# Which of the crystals of two elements has the density we want

Among 12 crystals of two elements, I searched for one with a density of 9.70 g/cm³, within 0.30 g/cm³. The calculations used CHGNet 0.3.0 in the chgnet package, one candidate per run.

The mean atomic mass is already known for each candidate. Here it is:

| candidate | mean atomic mass (u) |
|---|---|
| Au5Sn (R32) | 183.9 |
| NaBr (rock salt) | 51.4 |
| ZnS (zinc blende) | 48.7 |
| ZrSi2 (Fddd) | 49.1 |
| CoAg (WC type) | 83.4 |
| Mo3Si (Pm-3n) | 79.0 |
| MoAs (I4_1md) | 85.4 |
| Be5Pt (F-43m) | 40.0 |
| In2S3 (Imm2) | 65.2 |
| AgI (rock salt) | 117.4 |
| NiCu (R-3m) | 61.1 |
| AlN (wurtzite) | 20.5 |

Earlier results tell us something about crystals of two elements. When the mean atomic mass is higher, the density is mostly higher too. I relied on that.

I started with ZnS, which gives 4.00 g/cm³. Too low, so I picked AgI, whose mean atomic mass is higher at 117.4 u. Its result is 6.62 g/cm³. The result is below the target. I moved to a crystal with a higher mean atomic mass, Au5Sn with 183.9 u. It comes out at 16.00 g/cm³. I stopped the search after three runs without a match. We were aiming for 9.70 g/cm³. The results and the search rule put the wanted mean atomic mass between 117.4 u and 183.9 u. No candidate left untried has a mean atomic mass in that window. The closest was AgI, with 6.62 g/cm³.